**Finding a crystal with a chosen elastic constant C33 among crystals of space group P6_3/mmc**

The question is which of 12 crystals of space group P6_3/mmc has an elastic constant C33 of 78.40 GPa, within 10.00 GPa. The elastic constant C33 is calculated with MACE-MPA-0 in MACE, one candidate at a time.

Earlier calculations give the following mean nearest-neighbour distances for the candidates:

| candidate | mean nearest-neighbour distance (Å) |
|---|---|
| Zr4AlC3 | 2.389 |
| Li9Sn4 | 2.800 |
| InSiPb | 3.087 |
| BaPdSe3 | 2.734 |
| Zn2In2O5 | 2.045 |
| Si | 2.368 |
| SrCuN | 2.377 |
| GdZnTl | 2.931 |
| Sr3BAsO3 | 2.065 |
| Hf2AlC | 2.447 |
| BaZrTe3 | 3.111 |
| BeReN2 | 2.006 |

What helps in picking candidates is that, for crystals of space group P6_3/mmc, earlier results mostly pair a larger mean nearest-neighbour distance with a lower elastic constant C33.

I started with BaZrTe3, which gives 54.49 GPa. That is too low, so the next candidate should have a smaller mean nearest-neighbour distance: InSiPb, with 3.087 Å. It gives 67.60 GPa. To bring the value up, the next candidate needs a smaller mean nearest-neighbour distance. That is GdZnTl, with 2.931 Å, which gives 76.50 GPa. So this crystal is the one, found after three runs.